# Finding the pressure that gives Sr2ZnMoO6 (Fm-3m) the wanted lattice parameter a

We look for the pressure at which Sr2ZnMoO6 (Fm-3m) has a lattice parameter a of 7.9667 Å, within 0.0070 Å, and run PBE calculations in VASP 6.6.1 to find it. Only 0, 2.5, 5 and 7.5 GPa are available as settings for the runs.

At 0 GPa, the first calculation yields 8.0181 Å. The current value is too high. Physics tells us that pressure usually shortens the lattice parameters. On that basis we pick 2.5 GPa next and get 7.9706 Å. With this result inside the tolerance, the search is complete.